What we want is the strain along [1-100] under uniaxial stress at which Sc2Ge2Te5 (P-3m1) has a density of 5.573 g/cm³, give or take 0.005 g/cm³. To find it, we run rev-vdW-DF2 calculations in VASP. Our options for the calculation are 0, +1, +2 and +3 %. Any answer has to be one of these.

Our first run is at +3 %, and it returns 5.561 g/cm³.

Here is the reasoning. The value is too low, and stretching a crystal usually lowers its density. Following that, we pick +2 % and get 5.588 g/cm³. Here the target, 5.573 g/cm³, is bracketed by +2 % and +3 %, and there is nothing available in between. Neither result is close enough. +3 % comes nearest, at 5.561 g/cm³. Interpolating linearly, the target would sit at roughly +2.6 %.